Search for a work function target among films that contain oxygen

Which of the 11 films that contain oxygen has a work function of 6.34 eV, to within 0.10 eV? Calculations with PBE in the unnamed plane-wave code answer this, taking one candidate at a time.

The mean nearest-neighbour distance of each candidate is known from earlier calculations and is listed below.

```
candidate       crystal structure                   film  mean nearest-neighbour distance (Å)
ZrTi2O(100)                  Cmmm                 11.7 Å                               2.1429
FeCuSeO(11-20)               P3m1                  7.0 Å                               2.0392
IrWO5(110)                   Amm2                  4.1 Å                               1.8216
NaLaNi2O4(010)               Amm2                  9.1 Å                               1.9646
CoPdO2(10-10)                R-3m                  5.8 Å                               1.8741
SrNb2PbO6(100)              I-42m                 11.5 Å                               2.0873
IrO2(100)                       –  9 Å, O at the surface                               1.9629
HfWO4(010)                   Cmmm                  3.5 Å                               2.0039
IrWO4(001)                 P2_1/c                  5.2 Å                               1.8880
MgZnO2(100)                  Cmmm                  7.9 Å                               1.9147
HfO2(110)                P4_2/mnm                  3.5 Å                               2.0560
```

For films that contain oxygen, earlier results indicate that the work function is mostly smaller where the mean nearest-neighbour distance is larger. The search uses this as a guide.

Starting with NaLaNi2O4(010), the calculated work function is 3.01 eV. The result falls short of the target. The next candidate has a smaller mean nearest-neighbour distance: IrWO5(110) (1.8216 Å), giving 6.35 eV. With this result the crystal matches the target of 6.34 eV within the tolerance, and the search stops.